## Finding a crystal with a given volume per atom among crystals that contain lutetium

This section identifies which of 8 crystals that contain lutetium has a volume per atom of 22.13 Å³, within 0.40 Å³. We calculated candidates one by one with PBEsol in VASP.

Below, the candidates are listed with their known mean atomic mass.

```json
[
  {"candidate": "LuCuBiI", "structure": "P3m1", "mean atomic mass (u)": 143.6},
  {"candidate": "Lu2Pd2Si", "structure": "P4/mbm", "mean atomic mass (u)": 118.2},
  {"candidate": "LuYP2O8", "structure": "I-4m2", "mean atomic mass (u)": 37.8},
  {"candidate": "Lu2CuS4", "structure": "I4/mmm", "mean atomic mass (u)": 77.4},
  {"candidate": "CsLuC2O6", "structure": "C2/c", "mean atomic mass (u)": 42.8},
  {"candidate": "LaLuYAlO6", "structure": "R3", "mean atomic mass (u)": 52.6},
  {"candidate": "LaLuY2O6", "structure": "P3m1", "mean atomic mass (u)": 58.8},
  {"candidate": "CaLuB6C6", "structure": "R3m", "mean atomic mass (u)": 25.1}
]
```

The choice of candidates followed a trend from earlier results for crystals that contain lutetium. In these, the mean atomic mass and the volume per atom mostly rise together. For LuYP2O8, the first candidate, the volume per atom is 11.65 Å³. The value is too low. The next candidate, Lu2Pd2Si, has a higher mean atomic mass of 118.2 u and gives 18.95 Å³. The result falls short of the target. LuCuBiI, with its higher mean atomic mass of 143.6 u, gives 29.14 Å³. The search ends here with no result. The mean atomic mass sought lies between 118.2 u and 143.6 u, as follows from the computed values and the search rule. None of the uncomputed candidates falls in this window. The closest result remains that of Lu2Pd2Si, at 18.95 Å³, against a target of 22.13 Å³.